The minimum direct gap of Si3Ge3N8 (Cc) is to be brought to 2.5 eV, within 0.1 eV. The required biaxial strain in the (001) plane is found by runs with PBEsol, done in VASP. Calculations can be carried out at 0, +1, +2 and +3 %, and at no other settings.

The search is started at 0 %. The result is 3.3 eV. Too high a value was returned by the first run. That run had been made at an extreme setting. For this reason the remaining candidates all lie on one side, and +2 % is taken next. The result is 2.8 eV. The target is placed at about +3.2 % by a straight line through the last two runs. The run at +3 %, the nearest setting, gives 2.5 eV. The tolerance is met, so no further runs are needed.